In this exercise, we look for the pressure at which Bi3Sb2Te5 (R-3m) has a volume per atom of 29.4 Å³, to within 0.2 Å³. The calculations use PET-OMat-S in UPET 0.3.1. The available runs cover 0, 1.5, 3, 4.5 and 6 GPa, and no other settings.

At 0 GPa, the first calculation gives 32.0 Å³. At this point the result is too high, and pressure lowers the volume per atom. The search therefore continues with 1.5 GPa, which yields 31.0 Å³. From a straight line through the last two points, the target should lie near 3.9 GPa. The closest setting we can use is 4.5 GPa, and there the result is 29.3 Å³. This lies within the tolerance of the target, so no further runs are needed.